For Sn3Se4S2 (R3), a density of 5.780 g/cm³ is wanted, with a tolerance of 0.020 g/cm³. The pressure is changed from run to run, and the density is calculated each time with PBE+D3(BJ) in VASP. The choice of settings is limited, since a run can be set up only at 0, 0.5, 1, 1.5 and 2 GPa.

A value of 5.527 g/cm³ is found in the first run, which is made at 0 GPa. A value that is too low has been obtained. As pressure raises the density, the next run is made at 1 GPa. This run yields 5.700 g/cm³. The next setting is found with a straight line through the last two runs, which meets the target at about 1.46 GPa. At 1.5 GPa, the nearest setting available, a value of 5.772 g/cm³ is obtained. The difference from the target, 5.780 g/cm³, is now within the tolerance, so the search can be ended.